**The pressure at which AlP (wurtzite) reaches a target band gap**

We want to find the pressure at which the band gap of AlP (wurtzite) reaches 1.781 eV, within 0.004 eV. We answer this with calculations using PBEsol in Elk. The runs are limited to 0, 2, 4 and 8 GPa.

At 0 GPa, the first run gives 1.825 eV.

The search started at one end of the range, and the result was too high. That leaves only the settings on one side. I chose 2 GPa for the next run. The result was 1.804 eV.

From the last two runs, a straight line puts the target near 4.2 GPa. We use 4 GPa, which is nearest. This gives 1.782 eV.

So the target of 1.781 eV is met within the tolerance. It took three runs.